For CdS (wurtzite), we search for the biaxial strain in the (11-20) plane that gives a mean nearest-neighbour distance of 2.549 Å, within 0.001 Å. Each run uses r2SCAN in VASP. We pick the answer from 0, +0.5, +1 and +1.5 %, because those are the only settings we can run.

We start at 0 % and get 2.547 Å. The current value is too low. Physics tells us that stretching a crystal usually moves its atoms apart. On that basis we pick +1 % next and get 2.553 Å. A straight line through the last two runs reaches the target at about +0.33 %. The nearest available setting is +0.5 %, which gives 2.550 Å. That is close enough to the target of 2.549 Å, and the search ends.